Goal: find the biaxial strain in the (001) plane that brings the density of ScOF (P2_1/c) to 3.88 g/cm³, give or take 0.01 g/cm³. Method: PET-OMat-S+D3(BJ), code: UPET 0.3.1. Calculations can be done at -1, 0, +1 and +2 %, and at no other setting.

Our first setting is 0 %. It gives 3.83 g/cm³.
The value so far is too low. Since stretching a crystal usually lowers its density, the next setting to try is -1 %, which gives 3.88 g/cm³.
That meets the target of 3.88 g/cm³ within the tolerance, so no further runs are needed.